The aim here is to find the pressure at which the density of ZrTi6TaSi8 (Pmm2) reaches 5.7 g/cm³ within 0.1 g/cm³, using MACE-MPA-0 calculations in MACE. Runs are available at 0, 4, 8 and 12 GPa and at no other settings, which means the setting in question can only be one of these.

The first run, at 0 GPa, gives 5.4 g/cm³. It is known that pressure raises the density. With the current value too low, this pointed the search toward 4 GPa, and the run there gave 5.5 g/cm³. From a straight line through the last two runs, the target should be reached at about 12.0 GPa. The next run is therefore made at 12 GPa, the nearest setting available, and gives 5.9 g/cm³. Drawing a straight line through the two most recent points puts the target at roughly 8.0 GPa, and the run at 8 GPa, the nearest available setting, yields 5.7 g/cm³. This satisfies the tolerance, and the search is complete.